The question is this. At which pressure does the change in volume per atom of KLaZrTiO6 (P2/m) reach -0.8 %, within 0.1 %? Calculations with r2SCAN in the unnamed code will answer it. The choice of setting is limited. A run can be made at 1.5, 3, 4.5 and 6 GPa only.

The first run, at 6 GPa, gives -3.2 %. The value from the first run is too low. That run used the outermost setting, so nothing lies further in that direction. We therefore turn to 4.5 GPa, and obtain -2.4 %.

On a linear estimate, the target lies at about 1.5 GPa. The nearest setting we can use is 1.5 GPa. There the value is -0.8 %. The target of -0.8 % is thus met. The search required three runs.

The table gives every run from the steps above. Rows follow the order of calculation.

```
pressure (GPa)  change in volume (%)
6                               -3.2
4.5                             -2.4
1.5                             -0.8
```